The task is to find the pressure at which Cs2IF (R-3m) has a volume per atom of 38.3 Å³, within 0.5 Å³. Calculations with PBE in VASP provide the answer. You can run the calculation only at 0, 1.5, 3, 4.5 and 6 GPa.

A first calculation at 3 GPa gives 35.6 Å³. The current value is too low. From physics we know that pressure lowers the volume per atom, so 1.5 GPa is the sensible next choice. It yields 38.0 Å³. The value is within the tolerance, and the search ends after two runs.